**Pressure required for a given mean nearest-neighbour distance in CaF2 (fluorite)**

Calculations (PBEsol, VASP) are used to find at which pressure the mean nearest-neighbour distance of CaF2 (fluorite) equals 2.306 Å, to within 0.006 Å. Calculations can be carried out at 0, 5, 10 and 20 GPa and at no other settings.

A first run at 10 GPa gives 2.279 Å. The value so far is too low. Since pressure usually brings the atoms closer together, the next setting was taken on the side this indicates: 5 GPa, which gave 2.310 Å. The result lies within the tolerance of the target, so the search was ended after two runs. Interpolation between the runs puts the exact value of 2.306 Å at about 5.65 GPa.